At what share of Si replaced by Ge does the lattice parameter c of Co2PdPtSi4 (Pm) come to 6.06 Å, give or take 0.01 Å? This search answers the question with MACE-MPA-0 calculations run in MACE. Runs are available at 0, 25, 50, 75 and 100 % and at no other settings.

Starting at 50 %, we get a result of 5.99 Å.

The value lies below the target. One point does not show the direction of change, so we try 75 % next and get 6.06 Å. The result is close enough to the target of 6.06 Å, and no further runs are needed.